Search among films that contain sulfur for a target electron affinity

Using SIESTA 5.4.2 and WC, the electron affinity is calculated for candidates from a set of 11 films that contain sulfur, one at a time, until a value within 0.10 eV of 3.98 eV is found. Structural relaxation was performed separately, with PBE. The band gap of each candidate, known from earlier calculations, is listed below.

| candidate | crystal structure | film | band gap (eV) |
|---|---|---|---|
| CaBe2CS(11-20) | P3m1 | 3.4 Å | 1.6 |
| Sn2Pb3SeS4(11-20) | R3m | 6.4 Å | 0.5 |
| HfReTe2S2(110) | Imm2 | 5.3 Å | 0.5 |
| Mg3HgSeS3(11-20) | P3m1 | 10.3 Å | 2.0 |
| MgCd4TeS4(100) | I-4m2 | 8.6 Å | 1.3 |
| Ba2ScTaS6(11-20) | R-3 | 14.1 Å | 0.9 |
| Pb3SeS2(100) | Imm2 | 8.6 Å | 1.2 |
| HfSnS4(110) | I4_1/a | 8.8 Å | 0.9 |
| PdSeS(100) | Pca2_1 | 8.8 Å | 0.6 |
| BaPbSeS(11-20) | R3m | 9.0 Å | 2.0 |
| Ge2SnTe2S(010) | Cm | 6.3 Å | 0.6 |

The choice is guided by earlier results for films that contain sulfur: in these, the electron affinity is mostly smaller where the band gap is larger.

Run 1, PdSeS(100): 4.58 eV. Above target. Selecting a larger band gap: Ba2ScTaS6(11-20), band gap 0.9 eV, result 4.96 eV. The result for Ba2ScTaS6(11-20) moved away from the target, contrary to the rule of thumb. Band gap therefore does not determine the outcome alone. The search continues. Since the value exceeds the target, the search moves to a larger band gap. MgCd4TeS4(100), at 1.3 eV, gives 3.94 eV. The result agrees with the target of 3.98 eV within the tolerance. This crystal is therefore the one sought, found after three runs.